# Finding the share of Ca replaced by Ba at which CaS (rock salt) reaches a given Debye temperature

Our task is to locate the share of Ca replaced by Ba that brings the Debye temperature of CaS (rock salt) to 246.4 K, within 10.0 K, by means of PET-OMAD-S calculations in UPET 0.3.1. Calculations are available only at the following settings: 0, 25, 50 and 100 %.

A first calculation at 0 % gives a value of 453.5 K.

The first run was made at the extreme setting, and the value obtained is too high. Only settings on one side remain, so 50 % is taken next. It gives 315.5 K.

We have moved the right way but have not yet gone far enough. A run at 100 % gives 243.1 K.

This agrees with the target within the tolerance, and the search concludes.